A target elastic constant C13 among crystals of four elements

Which of these 10 crystals of four elements has an elastic constant C13 of 43 GPa, within 3 GPa? We calculate the elastic constant C13 one candidate at a time with PET-MAD-S 1.6+D3(BJ) in UPET.

Here is the mean nearest-neighbour distance of each candidate, as found in earlier calculations.

| candidate | mean nearest-neighbour distance (Å) |
|---|---|
| Ca2H2BrCl (P4mm) | 2.51 |
| GaIn3Se3S (P3m1) | 2.57 |
| LiIn3P2Te2 (P-4m2) | 2.61 |
| AlCuTeS (P-4) | 2.39 |
| CdCu2SiSe4 (I-42m) | 2.37 |
| HfSn4Se2S8 (P3m1) | 2.59 |
| Al2InAsP2 (P3m1) | 2.39 |
| Y2ScInN4 (R3m) | 2.34 |
| ScAl2InN4 (R3m) | 2.13 |
| Ga4SbAsP2 (I-4) | 2.40 |

Among crystals of four elements, a larger mean nearest-neighbour distance has mostly gone with a lower elastic constant C13 in earlier results. That guides which candidate we try. The first calculation, for ScAl2InN4, gives an elastic constant C13 of 90 GPa. Since that is too high, we choose AlCuTeS, with a larger mean nearest-neighbour distance of 2.39 Å, and obtain 56 GPa. From the last two results, a straight line gives a mean nearest-neighbour distance of about 2.49 Å. Closest among the rest is Ca2H2BrCl at 2.51 Å, which gives 27 GPa. A straight line through the last two results puts the target at a mean nearest-neighbour distance of about 2.44 Å. The nearest remaining candidate is Ga4SbAsP2, at 2.40 Å, and it gives 49 GPa. After four runs, the picture is this: the rule points to a mean nearest-neighbour distance somewhere from 2.40 Å to 2.51 Å, and we have no untried candidate inside that range. The nearest result came from Ga4SbAsP2, with 49 GPa.